Looking through crystals that contain aluminium for the right minimum direct gap

Here the task was to find, among 10 crystals that contain aluminium, a crystal with a minimum direct gap of 2.0 eV (tolerance 0.1 eV). We worked through them one by one with r2SCAN+D3(BJ) calculations in VASP. The geometries came from an earlier relaxation with PBE. This was the mean atomic mass we already knew for each candidate:

| candidate | structure | mean atomic mass (u) |
|---|---|---|
| Ga3AlN4 | R-3m | 36.5 |
| Al4GaAs5 | I-4 | 55.2 |
| AlGaInAs3 | P3m1 | 72.7 |
| Al3InSb2P2 | Pm | 62.7 |
| ZnAl6SnN8 | Pm | 28.6 |
| AlIn2AsP2 | P3m1 | 65.6 |
| Al4SbAs3 | Cm | 56.8 |
| AlGaIn2N4 | P3m1 | 47.8 |
| AlGa4Sb5 | R3m | 91.5 |
| AlInAsP | Pmm2 | 61.9 |

For crystals that contain aluminium, earlier results suggested that when the mean atomic mass was higher, the minimum direct gap was mostly smaller. That steered the choice.

We started with AlInAsP, which gave 1.4 eV.

With the result below the target, we chose AlGaIn2N4, which had a lower mean atomic mass at 47.8 u, and got 0.7 eV.

The result for AlGaIn2N4 moved away from the target, against the rule of thumb, so mean atomic mass was not all that mattered. We went on with the search. With the result below the target, we chose ZnAl6SnN8, which had a lower mean atomic mass at 28.6 u, and got 2.7 eV.

We drew a straight line through the last two points, which hit the target at a mean atomic mass of about 35.3 u. The closest remaining candidate was Ga3AlN4 (36.5 u), and it came out at 2.0 eV.

So this crystal was the one, and the search ended.